Question: at which biaxial strain in the (001) plane does the density of Hf2SiSnO8 (I-4m2) reach 7.054 g/cm³, within 0.010 g/cm³? Calculations with PBE in CP2K are used to find out. We can set up runs at 0, +1, +2 and +3 % and at no other setting.

At 0 % the result is 7.253 g/cm³.

Current value too high. As stretching a crystal usually lowers its density, +2 % is the setting to try now. It gives 7.053 g/cm³. Target reached, and the search ends after two runs.